We want the share of B replaced by Al that brings the maximum zone-centre vibration frequency of BN (zinc blende) to 938.9 cm⁻¹. A deviation of up to 20.0 cm⁻¹ is accepted. The runs use PBEsol, in VASP. Bear in mind that the runs are limited to 0, 25, 50, 75 and 100 %.

A first calculation at 100 % gives 703.7 cm⁻¹. The first setting was the outermost one available. Its value was too low. So the remaining choices all lie on one side. We try 50 % next and obtain 939.5 cm⁻¹. That is close enough to 938.9 cm⁻¹. The search stops after two runs.